The question was which of 8 crystals of space group P6/mmm that contain lead reaches a density of 16.2 g/cm³ within 0.3 g/cm³, and we answered it by calculating one candidate at a time with PBE in VASP 6.6.1.

For each candidate the mean atomic mass was known beforehand, as the table shows.

| candidate | mean atomic mass (u) |
|---|---|
| W2Pb | 192 |
| FePb2O4 | 76 |
| KAl3Pb2 | 89 |
| Pb2O | 143 |
| ZrPbO4 | 60 |
| Ru2Pb | 136 |
| NdPb2As3 | 131 |
| Rb2PbS2 | 88 |

In earlier results for crystals of space group P6/mmm that contain lead, the density was mostly higher where the mean atomic mass was higher. The search uses this as a guide.

Starting with Pb2O, we obtain 10.1 g/cm³. Since the result is too low, we chose W2Pb, whose mean atomic mass is higher at 192 u, and obtained 16.4 g/cm³. With this the target of 16.2 g/cm³ is met within the tolerance, and this crystal is the answer.